In this example we search for a value of the biaxial strain in the (001) plane. At that value, the mean nearest-neighbour distance of Be2Si (antifluorite) should be 2.2782 Å, give or take 0.0006 Å. We use RPBE+D3 in GPAW for every run. Only the following settings can be chosen for a run: -1, -0.5, 0, +0.5 and +1 %.

First we try 0 %. We obtain 2.2729 Å. The current value is too low. Here the physics helps, since stretching a crystal usually moves its atoms apart. The next setting is therefore +1 %. It gives 2.2785 Å. We are done. The run at +1 % gives 2.2785 Å, close enough to 2.2782 Å. In total we needed two runs.